# Finding the biaxial strain in the (001) plane at which GaAlP2 (Cm) reaches a given density

At what biaxial strain in the (001) plane does the density of GaAlP2 (Cm) reach 3.217 g/cm³, to within 0.005 g/cm³? We answer this with calculations using PBEsol in VASP. We are restricted to the settings -0.8, 0, +0.8 and +1.6 %, and no other runs can be performed.

We begin at -0.8 % and obtain 3.278 g/cm³. So far the value is too high. Since stretching a crystal usually lowers its density, the next setting should lie on the side that corrects this, and we therefore try 0 %, which gives 3.247 g/cm³. A straight line through the last two runs reaches the target at about +0.77 %. The nearest available setting is +0.8 %, and it gives 3.215 g/cm³. The result is within the tolerance of the target, so we stop here, having made three runs.